### Finding the strain along [001] under uniaxial stress that gives MnCoNi2 (Pmmm) the wanted volume per atom

For MnCoNi2 (Pmmm), we search for the strain along [001] under uniaxial stress that gives a volume per atom of 10.89 Å³ within 0.01 Å³, calculating each setting with CHGNet 0.3.0 in the chgnet package. Keep in mind that calculations are available only at -4.5, -3, -1.5 and 0 %, so the answer has to be one of these settings.

A first run at -1.5 % gives 11.02 Å³.

So far the result is too high. Recall that stretching a crystal usually gives it more volume. Following that, we try -3 % next and obtain 10.94 Å³.

Fitting a straight line to the last two results suggests -3.9 %. Rounding to the nearest available setting, we run -4.5 % and get 10.89 Å³.

The target is met within the tolerance, and the search is complete.

All runs discussed so far are collected below in the order in which they were made.

```
strain (%)  volume per atom (Å³)
-1.5                       11.02
-3                         10.94
-4.5                       10.89
```